Tuning the lattice parameter a of TiSnPb2O6 (P4/mmm) by pressure

At which pressure does the lattice parameter a of TiSnPb2O6 (P4/mmm) come to 3.9595 Å, within 0.0060 Å? We answer this with PBEsol calculations in VASP. Runs are available at 0, 5, 10 and 15 GPa and at no other setting.

Our first run uses 0 GPa and returns 4.0102 Å. It is known that pressure usually shortens the lattice parameters. As the present result is too high, the search continues with 10 GPa and finds 3.9414 Å.

The runs at 0 GPa and 10 GPa enclose the target. We choose 5 GPa in between and obtain 3.9737 Å. The search ends without a suitable setting. The target of 3.9595 Å lies between the results for 5 GPa and 10 GPa, which are neighbours, but neither falls within the tolerance. The closest is 5 GPa, with 3.9737 Å, and a straight line between the two results reaches the target at about 7.2 GPa.

All runs described so far appear below, listed in the order of execution.

<table>
<tr><th>pressure (GPa)</th><th>a (Å)</th></tr>
<tr><td>0</td><td>4.0102</td></tr>
<tr><td>10</td><td>3.9414</td></tr>
<tr><td>5</td><td>3.9737</td></tr>
</table>